The question is which of 15 bismuth-doped crystals reaches a substitution energy of 1.7 eV, within 0.3 eV. We answer it by calculating one candidate after the other with PBEsol in the unnamed plane-wave code. For each candidate, the table lists the distance to the site's neighbours from earlier calculations.

| candidate | crystal structure | defect | mean distance to neighbours (Å) |
|---|---|---|---|
| ZnS | P6_3mc | Bi-doped, cell of 32 atoms | 2.584 |
| Ti2AlN | P6_3/mmc | Bi-doped, cell of 32 atoms | 2.709 |
| SnO2 | Cmmm | Bi-doped, +1% biaxial strain in the (110) plane, cell of 24 atoms | 2.179 |
| Hf2CN | P-3m1 | Bi-doped, cell of 36 atoms | 2.453 |
| Ti | P6/mmm | Bi-doped, cell of 36 atoms | 2.913 |
| Pt2SiGe | P2_1/m | Bi-doped, cell of 32 atoms | 2.842 |
| TiSiO4 | C2 | Bi-doped, cell of 36 atoms | 2.105 |
| Ba2SrPt3Sb3 | R32 | Bi-doped, cell of 36 atoms | 2.720 |
| Ga2TeSe2 | I4_1md | Bi-doped, cell of 30 atoms | 2.712 |
| AlGa2As3 | Imm2 | Bi-doped, +0.75% biaxial strain in the (001) plane, cell of 30 atoms | 2.658 |
| BeCdGe2As4 | I-4 | Bi-doped, cell of 40 atoms | 2.813 |
| KMgScN2 | P-4m2 | Bi-doped, cell of 40 atoms | 2.315 |
| MgSe | rock salt | Bi-doped, cell of 54 atoms | 2.873 |
| MoTe2 | – | Bi-doped, sheet, cell of 36 atoms | 2.862 |
| NbW2S6 | – | Bi-doped, sheet, cell of 45 atoms | 2.953 |

A useful guide comes from earlier results for bismuth-doped crystals. Those with a larger distance to the site's neighbours mostly have a lower substitution energy, so we pick candidates with this in mind. The first candidate is Bi-doped Pt2SiGe, and its substitution energy comes out as 2.2 eV. This is too high, so we turn to a crystal with a larger distance to the site's neighbours: Bi-doped Ti, whose distance to the site's neighbours is 2.913 Å. It gives 0.2 eV. A linear estimate from the last two results points to a distance to the site's neighbours of about 2.860 Å. Of those left, Bi-doped MoTe2 is nearest at 2.862 Å. It gives 1.5 eV. This crystal meets the requirement, which completes the search.